Target: an in-plane stress of -9.17 GPa ± 0.80 GPa for WMoTeS3 (P3m1). Setting varied: biaxial strain in the (0001) plane. Method: PBE+D3(BJ), run in GPAW 26.7.0. Runs are possible only at the following settings: -3, -1.5, +1.5 and +3 %.

A first run at +1.5 % yields 3.43 GPa.

The result so far is too high. As more stretching needs more tensile stress, the search moves to -3 %, which yields -8.74 GPa. This lies within the tolerance of the target, so no further run is needed. Total: two runs.